Finding the pressure that gives CuBiSeO (P4/nmm) the wanted minimum direct gap

The question here is what pressure brings the minimum direct gap of CuBiSeO (P4/nmm) to 0.71 eV, to within 0.02 eV. Calculations with BLYP in Quantum ESPRESSO 7.5 answer it. All structures come from an earlier relaxation with r2SCAN. The settings we could run are 0, 2.5, 5, 7.5 and 10 GPa. Nothing in between was computed.

First run at 0 GPa: 0.36 eV. First run: an extreme setting, and the value is too low. There is nothing further out in that direction, so the search moves the other way. 2.5 GPa gives 0.49 eV. A straight line through the last two runs reaches the target at about 6.7 GPa. The nearest available setting is 7.5 GPa, which gives 0.70 eV. Close enough to the target of 0.71 eV. Done after three runs.